This memo describes a search for the pressure at which Ge2SnPbTe5 (P3m1) has a mean nearest-neighbour distance of 2.9574 Å, within 0.0010 Å. Each run is a calculation with rev-vdW-DF2 in VASP. Runs are possible at 0, 0.5, 1 and 2 GPa and at no other setting.

We start at 0 GPa, which gives 2.9692 Å.

With the result too high, the choice of the next setting follows from the fact that pressure usually brings the atoms closer together. Running 1 GPa gives 2.9575 Å. That result is close enough to 2.9574 Å, and the search stops.